For KAg2PS4 (I-42m), the question is which share of P replaced by Nb gives a lattice parameter c of 8.76 Å within 0.05 Å. Each run is a MACE-MPA-0 calculation in MACE 0.3.16. The answer is limited to the computed settings, which are 0, 33.3, 66.7 and 100 %.

The first run, at 66.7 %, gives 9.06 Å.

The value is above the target. With one point the direction is unknown, so the next run is at 100 %, giving 9.64 Å.

The last step went the wrong way, so 33.3 %, on the other side, is next. It gives 8.77 Å.

With this run the target of 8.76 Å is reached within the tolerance, after three runs in all.